The aim here is to find the biaxial strain in the (10-10) plane that gives TaVCN (P3m1) a Fermi velocity of 2.65 ×10⁵ m/s within 0.02 ×10⁵ m/s. All calculations were done with PBE in SIESTA. Only 0, +1.5, +3 and +4.5 % can be used as settings.

At 0 %, the first calculation yields 2.80 ×10⁵ m/s. First run: an extreme setting, and the value is too high. There is nothing further out in that direction, so the search moves the other way. +1.5 % gives 2.71 ×10⁵ m/s. A linear estimate from the last two points gives about +2.5 %, so I chose the nearest available setting, +3 %. This yields 2.61 ×10⁵ m/s. The search ends without a setting inside the tolerance. Settings +1.5 % and +3 % are neighbours and bracket the target of 2.65 ×10⁵ m/s, yet both miss it. I report +3 % as the closest, giving 2.61 ×10⁵ m/s, and a linear interpolation between +1.5 % and +3 % places the target at roughly +2.4 %.